For Ca2FeSbO6 (P2_1/m), which pressure gives a lattice parameter a of 5.4501 Å, within 0.0030 Å? I find out by running SevenNet-l3i5 calculations in SevenNet 0.13.0. For this exercise, runs are possible at 0, 1.5, 3 and 4.5 GPa only.

The first calculation is at 1.5 GPa. It gives 5.4711 Å. The current result is too high. I use the fact that pressure usually shortens the lattice parameters to choose the side, and run 4.5 GPa. The result is 5.4342 Å. A straight line through the last two runs reaches the target at about 3.2 GPa. The nearest setting available is 3 GPa, and it gives 5.4517 Å. That is within the tolerance, which ends the search.